We wish to determine the biaxial strain in the (001) plane that brings the volume per atom of PtS (P4_2/mmc) to 18.7 Å³, to within 0.1 Å³. The calculations are made in CP2K with PBE. It should be kept in mind that runs are possible at -4.5, -3, -1.5 and 0 % and at no other settings.

At 0 %, the calculated value is 19.1 Å³. Our result is too high, and we use what is known to decide the next step. As stretching a crystal usually gives it more volume, the appropriate setting is -1.5 %. With it we obtain 18.7 Å³. The result meets the target of 18.7 Å³ within the tolerance, and no further runs are needed.